Finding the strain along [111] under uniaxial stress at which Ge (diamond) reaches the wanted Young's modulus

This report tracks a search for the strain along [111] under uniaxial stress that brings the Young's modulus of Ge (diamond) to 112.54 GPa within 0.50 GPa, using PBEsol in Quantum ESPRESSO. The available settings are limited to -2.4, -1.2, 0, +1.2 and +2.4 %.

The first result, at 0 %, is 115.51 GPa. The value is too high, but a single run cannot tell which way to move. At -2.4 % we get 118.97 GPa. A straight line through the last two results meets the target at about +2.1 %, so we run at the nearest available setting, +2.4 %, and get 109.68 GPa. A linear estimate from the last two runs puts the target near +0.9 %. We run at +1.2 %, the closest available setting, and get 112.45 GPa. That lies within tolerance of the target of 112.54 GPa. The search ends after four runs.